Calculations with PET-OMat-S, carried out in UPET, are used to find the pressure that brings the density of ZrHf3N2 (Amm2) to 12.382 g/cm³, within 0.050 g/cm³. Runs exist for 0, 5, 10, 15 and 20 GPa only.

A first calculation at 0 GPa returns 11.552 g/cm³. The value so far is too low. Since pressure raises the density, the next setting is 5 GPa, on the side this points to. It gives 11.854 g/cm³.

The last two runs, joined by a straight line, point to roughly 13.7 GPa. 15 GPa is the closest setting available and yields 12.398 g/cm³. That result meets the target of 12.382 g/cm³ within the tolerance, so no further runs are needed.